### Screening of crystals that contain nitrogen for a chosen minimum direct gap

One at a time, 14 crystals that contain nitrogen are calculated with r2SCAN in VASP 6.6.1 until one gives a minimum direct gap of 0.644 eV within 0.100 eV. Previously calculated values of the volume per atom for all candidates are collected in the table that follows.

```
candidate	structure	volume per atom (Å³)
Y2Sc3N5	Immm	12.80
ScInN2	P4/mmm	12.12
Ca2H3NO6	P-62m	9.66
ScAlIn2N4	P2/m	11.31
LiNO3	R-3c	9.33
Al3P2N	Imm2	16.46
YScIn2N4	R3m	12.85
Al5Ga3N8	P1	10.77
Al3In2As4N	Cm	22.03
Ge2SiN4	I-42d	10.69
SiGeSn4N8	Pm	14.81
YScInN3	P3m1	12.91
SrNbNO2	P4mm	13.99
YScB2N4	Cm	12.24
```

Earlier results for crystals that contain nitrogen indicate that those with a larger volume per atom mostly have a smaller minimum direct gap, which is used to guide the search. The first candidate, Al3In2As4N, gives a minimum direct gap of 0.293 eV. A smaller volume per atom is needed, and Al3P2N (16.46 Å³) is calculated next, returning 0.686 eV. The result matches the target of 0.644 eV, so this crystal is the one sought.